The question here is which of 12 crystals of four elements has a net spin moment per atom of 0.48 μB, to within 0.05 μB. I calculated the net spin moment per atom of the candidates one after another with TPSS, using VASP 6.6.1. Before these calculations, I had relaxed all structures with PBEsol. From earlier calculations, I compiled the density of states near the Fermi level of all candidates, as listed below.

| candidate | structure | DOS within 0.2 eV of the Fermi level (states/eV per atom) |
|---|---|---|
| SrHfRu2O6 | Fm-3m | 0.64 |
| CaCr2AsP | I4mm | 0.85 |
| MnFePdPt | Pmmm | 1.03 |
| CaCo2AsP | I4mm | 0.51 |
| FeCo3Ni3Pt | P-4m2 | 1.04 |
| VCuSeS | Pmm2 | 0.27 |
| VCuSeO | Pmm2 | 0.52 |
| FeCoNiPt | Pmmm | 0.57 |
| CoRuBi2O6 | C2/m | 0.30 |
| Fe2Ni2PdPt3 | Pmmm | 0.81 |
| TiSi2SnC2 | P3m1 | 0.40 |
| SrZrFe2O6 | P4/mmm | 0.53 |

Within crystals of four elements, earlier calculations show that the net spin moment per atom mostly rises together with the density of states near the Fermi level, such that a higher density of states near the Fermi level means a larger net spin moment per atom. The search followed this trend. The first candidate was FeCoNiPt, for which I obtained a net spin moment per atom of 1.40 μB. This is too high, so I turned to a crystal with a lower density of states near the Fermi level: CoRuBi2O6, whose density of states near the Fermi level is 0.30 states/eV per atom. It gave 0.20 μB. A straight line through the last two results puts the target at a density of states near the Fermi level of about 0.36 states/eV per atom. Of the remaining candidates, TiSi2SnC2 comes closest, at 0.40 states/eV per atom, and it gave 0.06 μB. The calculation for TiSi2SnC2 departs from the rule of thumb, moving away from the target. Other factors besides the density of states near the Fermi level evidently play a role. I proceeded with the search. Since the result is below the target, the next candidate was VCuSeO, with a higher density of states near the Fermi level of 0.52 states/eV per atom. This gave 0.45 μB. This crystal is therefore the one I was looking for.